We look for the crystal among 15 crystals of space group P3m1 that contain nitrogen whose effective hole mass is 0.17 mₑ, within 0.01 mₑ, and calculate the effective hole mass of one candidate at a time with r2SCAN in the unnamed code.

Earlier calculations give the minimum direct gap of each candidate, as the table below lists.

```
candidate    minimum direct gap (eV)
ZrCdN2                           1.7
YAlGaN3                          1.9
ScIn3N4                          0.9
Ga3InN4                          1.1
ScIn2BN4                         0.9
AlGa5N6                          2.6
In3BN4                           0.4
YInAsN                           1.3
AlIn3N4                          0.6
TiZnN2                           1.6
TiCdN2                           1.0
HfCdN2                           1.4
YSc3Ga2N6                        1.3
Al4GaIn7N12                      0.8
GaInBN3                          1.2
```

The search draws on a trend among crystals of space group P3m1 that contain nitrogen: in earlier results, those with a larger minimum direct gap mostly show a larger effective hole mass. We begin with HfCdN2 and obtain 0.39 mₑ. Too high, so we pick a crystal with a smaller minimum direct gap. The choice is In3BN4, at 0.4 eV, which gives 0.17 mₑ. This matches the target of 0.17 mₑ, and the search stops after two runs.